**Among crystals of space group P4/mmm that contain bromine, a crystal with the wanted maximum zone-centre phonon frequency without LO shift**

The task is to find, among 14 crystals of space group P4/mmm that contain bromine, a crystal with a maximum zone-centre phonon frequency without LO shift of 90 cm⁻¹ within 20 cm⁻¹. We calculate one candidate after another with PET-OMAD-S, using UPET. Earlier calculations supply the mean nearest-neighbour distance for all candidates, and I list them here.

```
candidate	mean nearest-neighbour distance (Å)
Sr2AgCBr	2.5901
CsCaIBr2	3.0991
Sr2LiCBr	2.5837
K2IBr	3.3996
CsLiPb2Br6	3.1474
Mg2PbPBr3	2.8282
Cs2CuAsBr6	2.8362
Li2BrCl	2.6195
K2PtBr4	2.7034
Cs3I2Br	3.8013
RbPbI2Br	3.2734
Cs2CuSbBr6	2.8643
Li2PdBr4	2.5955
Na2BrCl	2.8905
```

The choice follows a trend from earlier results. In crystals of space group P4/mmm that contain bromine, the maximum zone-centre phonon frequency without LO shift is mostly lower when the mean nearest-neighbour distance is larger. Our first calculation treats K2IBr and gives a maximum zone-centre phonon frequency without LO shift of 128 cm⁻¹. Because the result is too high, we move to a larger mean nearest-neighbour distance and choose Cs3I2Br (3.8013 Å). Its result is 86 cm⁻¹. This matches 90 cm⁻¹ within the tolerance, so the search ends here after two runs.